Matching a wanted electron affinity within films that contain hydrogen

Target: electron affinity of 2.2 eV ± 0.1 eV among 8 films that contain hydrogen. Candidates are calculated one by one with LDA in VASP. Structures were relaxed beforehand with PBEsol. Each candidate's band gap is already known from earlier calculations, as listed below.

```
candidate        crystal structure                     film  band gap (eV)
BaTlSiH(11-20)                P3m1                    4.5 Å           0.18
SrCdSnH2(11-20)               P3m1                   11.9 Å           0.32
CuH(11-20)                wurtzite                    8.5 Å           0.72
Rb4HCl3(110)                P4/mmm                   16.1 Å           2.77
Sr2Ca2H7Br(010)                  –  14 Å, Br at the surface           2.86
CaH2(110)                 fluorite                    5.7 Å           1.12
Sr2Ca2H7F(010)                   –   14 Å, F at the surface           2.69
SrCaH4(010)                 Pmc2_1                   13.9 Å           2.64
```

Earlier results for films that contain hydrogen show that those with a larger band gap mostly have a smaller electron affinity. This guides the choice of the next candidate.

1. The first candidate is Rb4HCl3(110). Its electron affinity comes out as 1.3 eV.
2. Too low. SrCaH4(010), whose band gap is 2.64 eV, is smaller in band gap and gives 1.4 eV.
3. To bring the value up, CuH(11-20) is chosen for its smaller band gap (0.72 eV). Result: 4.1 eV.
4. The result is too high. Moving to a larger band gap, CaH2(110) at 1.12 eV gives 2.2 eV.

This crystal matches the target within the tolerance, which ends the search after four runs.